## Finding the biaxial strain in the (001) plane at which Si2Ge (Cm) reaches a target mean nearest-neighbour distance

The task is to bring the mean nearest-neighbour distance of Si2Ge (Cm) to 2.389 Å, within 0.001 Å, by changing the biaxial strain in the (001) plane. Each run is a PET-OMat-S calculation in UPET 0.3.1. We can only run the calculation at -0.75, 0, +0.75 and +1.5 %. No other settings are available.

The first run, at 0 %, gives 2.386 Å. So far the result is too low. Because stretching a crystal usually moves its atoms apart, the next setting is +1.5 %. It gives 2.400 Å. Since the target falls between the results at 0 % and +1.5 %, we go to +0.75 %. There we obtain 2.393 Å. So none of the available settings works. The results for the neighbours 0 % and +0.75 % enclose 2.389 Å, yet both lie outside the tolerance. The nearer one is 0 %, with 2.386 Å. A straight line through both results reaches 2.389 Å near +0.32 %.